## Matching a wanted ionisation energy across films with (001) faces

Among 16 films with (001) faces, we look for one with an ionisation energy of 4.52 eV, to within 0.10 eV. Candidates are calculated one after another with PBE in GPAW.

From earlier calculations, the candidates have the following mean nearest-neighbour distances:

| candidate | crystal structure | film | mean nearest-neighbour distance (Å) |
|---|---|---|---|
| CsCl(001) | rock salt | 7.1 Å | 3.45 |
| MgC2(001) | I4/mmm | 14.1 Å | 1.57 |
| BaI2(001) | Pnma | 21.7 Å | 3.51 |
| SrS(001) | rock salt | 12.1 Å | 2.99 |
| KNa2AuO2(001) | Pnnm | 4.0 Å | 2.17 |
| CsBSe3(001) | P2_1/c | 6.1 Å | 2.33 |
| YN(001) | rock salt | 12.3 Å | 2.37 |
| TiS2(001) | Fd-3m | 4.8 Å | 2.30 |
| ScN(001) | rock salt | 4.5 Å | 2.13 |
| GaSb(001) | Pa-3 | 3.8 Å | 2.65 |
| TiO2(001) | – | 7 Å, O at the surface | 1.94 |
| MgGeO3(001) | C2/m | 11.8 Å | 1.89 |
| AlGaS3(001) | C2/m | 13.8 Å | 2.30 |
| HfSnO4(001) | P2/c | 10.6 Å | 2.07 |
| ZnP2O6(001) | C2/c | 7.1 Å | 1.58 |
| NaI(001) | rock salt | 12.8 Å | 3.21 |

Earlier results for films with (001) faces show that those with a larger mean nearest-neighbour distance mostly have a lower ionisation energy. This guides the choice of the next candidate.

1. First comes MgGeO3(001), whose ionisation energy is 6.98 eV.
2. Too high, so we move to a larger mean nearest-neighbour distance. For SrS(001), with 2.99 Å, the result is 4.57 eV.

This is the crystal sought. It was found after two runs.